**Screening of crystals that contain tantalum for a given density of states near the Fermi level**

The aim was to find which of 15 crystals that contain tantalum has a density of states near the Fermi level of 1.12 states/eV per atom, within 0.03 states/eV per atom. Candidates were calculated one after another using PBE in FLEUR MaX-R8.1. The calculations used structures that had previously been relaxed with PBEsol.

The mean atomic mass of each candidate is already known and is listed below.

| candidate | structure | mean atomic mass (u) |
|---|---|---|
| TaRhRu2 | P4/mmm | 122 |
| TaNbW2 | Cmm2 | 160 |
| Ta3Al5W2 | P4/mmm | 105 |
| TaNb3Mo2 | P-3m1 | 109 |
| HfTa2Nb2N5 | I4mm | 80 |
| Sc2TaNbAg4 | Pmm2 | 99 |
| Ta4Si3Ge | Pmmm | 110 |
| Ta3NbC4 | P4/mmm | 85 |
| HfTa2Si6 | C222 | 79 |
| Ta3Ru5W2 | P4/mmm | 142 |
| TiTaRu2 | P4/mmm | 108 |
| TiTaW2 | P4mm | 149 |
| TaVGe2 | Pmm2 | 94 |
| TaWMoP3 | P3m1 | 92 |
| TaWMoP3 | R3 | 92 |

The search is guided by a trend seen in earlier results for crystals that contain tantalum. In these, a higher mean atomic mass is mostly accompanied by a higher density of states near the Fermi level.

We started with TaVGe2, which gave 0.52 states/eV per atom. With the result below the target, we turned to Ta3Ru5W2, whose mean atomic mass of 142 u is higher. It yielded 1.01 states/eV per atom. The last two results define a straight line that reaches the target at a mean atomic mass of about 153 u. The nearest remaining candidate, TiTaW2 with 149 u, gave 1.13 states/eV per atom. It is therefore the crystal that was looked for. The search required three runs.